Which of these 12 crystals of three elements has a band gap of 2.25 eV, within 0.10 eV? We find out by calculating one candidate after another with revPBE in Quantum ESPRESSO. Before these calculations, the structures had been relaxed with PBE. For each candidate we already have the mean atomic mass:

| candidate | mean atomic mass (u) |
|---|---|
| B3PN2 (Imm2) | 15 |
| Re3MoO12 (Im-3m) | 53 |
| Al3BN4 (Pm) | 18 |
| W3MoO12 (R-3) | 52 |
| Si5SnC6 (Cm) | 28 |
| LuGa3O6 (Cm) | 48 |
| Si4Ge3Sn3 (Imm2) | 69 |
| MgTi2O5 (Cmcm) | 25 |
| Ga3As2N (P3m1) | 62 |
| FePbO2 (P4/mmm) | 74 |
| MgZn2S3 (P3m1) | 42 |
| NbAlO4 (P-4m2) | 31 |

Among crystals of three elements, a higher mean atomic mass has mostly gone with a smaller band gap in earlier results, so the search uses that.

Starting with MgTi2O5, we get a band gap of 2.84 eV.

Since that is too high, we pick a crystal with a higher mean atomic mass, namely NbAlO4 at 31 u. It gives 2.22 eV.

That fits, so the search stops with this crystal after two runs.